The task is to find, among 10 crystals that contain gallium, a crystal whose band gap is 1.486 eV within 0.080 eV. Each candidate is calculated in turn with WC, using SIESTA. Before these calculations, all structures were relaxed with a different method, PBEsol. The mean atomic mass of each candidate is already known and is listed below.

| candidate | structure | mean atomic mass (u) |
|---|---|---|
| AlGa4AsP4 | R3m | 50.47 |
| Ga2CdGeN4 | I-4 | 47.56 |
| GaCuTe2 | I-42d | 97.12 |
| Ga5SbAs4 | R3m | 77.01 |
| VGa2 | P6_222 | 63.46 |
| GaAl3N4 | Cm | 25.84 |
| GaN | wurtzite | 41.87 |
| Sc2GaN3 | I4/mmm | 33.61 |
| GaInAsP | P3m1 | 72.61 |
| AlGa2As2P | C2 | 57.87 |

Earlier results for crystals that contain gallium show that those with a higher mean atomic mass mostly have a smaller band gap. This guides the choice of the next candidate.

We start with VGa2 and obtain 0.000 eV. This is too low, so the next candidate has a lower mean atomic mass: GaN, at 41.87 u. It gives 1.959 eV. From a straight line through the two latest results, the target lies at a mean atomic mass of roughly 47.08 u. We take Ga2CdGeN4, with 47.56 u, and obtain 0.951 eV. The search ends without a match. From the results so far and the rule that guided the search, the wanted crystal should have a mean atomic mass between 41.87 u and 47.56 u. None of the untried candidates falls in that range. The closest result is that of GaN, with 1.959 eV.